The task was to set the pressure so that CaTi2PbO6 (P4/mmm) had a volume per atom of 11.463 Å³, within 0.020 Å³. Calculations with PBEsol in Quantum ESPRESSO answered it. We could run the calculations at 0, 2, 4 and 8 GPa and at no other settings.

First we tried 2 GPa. That gave 11.574 Å³. We had a value that was too high. The physics was clear: pressure lowers the volume per atom. So 8 GPa came next. Its result was 11.249 Å³. Fitting a straight line to the last two points gave about 4.0 GPa. At 4 GPa, the nearest available setting, the value was 11.460 Å³. The run at 4 GPa gave 11.460 Å³ and met the target. We stopped after three runs.